At which pressure does the density of Os (hcp) reach 22.86 g/cm³, within 0.02 g/cm³? I answer this with r2SCAN calculations in VASP 6.6.1. In this workflow I am limited to the settings 0, 2.5, 5 and 7.5 GPa.

The run at 0 GPa comes first and gives 22.49 g/cm³. The value so far is too low. Since pressure raises the density, I moved to 2.5 GPa, which gave 22.61 g/cm³. A straight line through the last two runs reaches the target at about 7.7 GPa. The nearest available setting is 7.5 GPa, which gives 22.86 g/cm³. With that, the target is met and no further runs are needed.

Below is the full list of runs described above, from first to last.

| pressure (GPa) | density (g/cm³) |
|---|---|
| 0 | 22.49 |
| 2.5 | 22.61 |
| 7.5 | 22.86 |